This search asks which of 12 crystals that contain tin reaches a minimum direct gap of 1.3 eV, within 0.1 eV. The minimum direct gap is computed for a single candidate at each step, with r2SCAN in VASP 6.6.1. For each candidate, the mean nearest-neighbour distance is known from earlier calculations and appears below.

```
candidate           structure  mean nearest-neighbour distance (Å)
SnSiO4                   R-3m                               1.6824
HfSiSn2O8                 R3m                               1.7853
Si3Ge2Sn                 P3m1                               2.4099
SrSnO3       cubic perovskite                               2.2001
SiGeSn2O8                Imm2                               1.8580
SiGeSn4O8                P3m1                               1.9387
ZrHfSn2O6              P4/mmm                               2.2274
Si2SnCO8                   C2                               1.5530
GeSnO4                   P312                               1.7825
SiGeSn2O8                  C2                               1.7335
ZnSnP2                  I-42d                               2.4143
MgSn2Pb3Se6              P3m1                               2.9804
```

Among crystals that contain tin, a larger mean nearest-neighbour distance has mostly gone with a smaller minimum direct gap in earlier results, which helps us decide what to try. The first candidate is SiGeSn2O8 (C2), with a minimum direct gap of 3.3 eV. We need to come down, so we try a larger mean nearest-neighbour distance: ZnSnP2 at 2.4143 Å, which gives 1.3 eV. That matches the target of 1.3 eV, so this is the crystal we were looking for, found after two runs.